At which strain along [001] under uniaxial stress does the transverse strain of TiAl (P4/mmm) reach -0.17 %, within 0.04 %? Calculations with LDA in GPAW answer the question. Calculations are available only at -1, -0.5, +0.5 and +1 %.

At -1 %, the first calculation gives 0.36 %. So far the value is too high. It is known that a crystal that is stretched in one direction usually shrinks across it, and this points to -0.5 % as the next setting. The calculation there gives 0.18 %. By a linear estimate from the last two runs, the target lies at about +0.47 %. The closest setting that can be used is +0.5 %, and it gives -0.17 %. That is close enough to the target of -0.17 %, and the search stops here.